Among 13 crystals that contain gallium, we look for a minimum direct gap of 0.7 eV, allowing a tolerance of 0.1 eV. The minimum direct gap is computed with r2SCAN in GPAW 26.7.0, one candidate at a time. Prior to these calculations, the structures were relaxed with PBE.

For all candidates, the mean atomic mass is known in advance, as given in the following table.

```
candidate           mean atomic mass (u)
AlGa5N6 (Cm)                          38
Ga2AsP (P3m1)                         61
Y2GaInO6 (P-6m2)                      46
Ga3Fe (P4_2/mnm)                      66
Ga3AlN4 (Cm)                          37
GaInTeS (Pm)                          86
AlGa7As8 (Cm)                         70
Al3Ga2As2P3 (Cm)                      46
Ga3InCu4O8 (P-3m1)                    44
AlGa5In2N8 (P3m1)                     45
Ga3As2P (Imm2)                        65
AlGaIn2N4 (P3m1)                      48
GaN (wurtzite)                        42
```

Earlier results for crystals that contain gallium show a tendency for the minimum direct gap to be smaller when the mean atomic mass is higher. This is used to guide the selection.

A first calculation for AlGa5N6 yields 2.6 eV.

The value exceeds the target, so we turn to a higher mean atomic mass and calculate AlGa7As8 (70 u), which yields 0.8 eV.

This crystal matches the target of 0.7 eV within the tolerance and is the one that was looked for.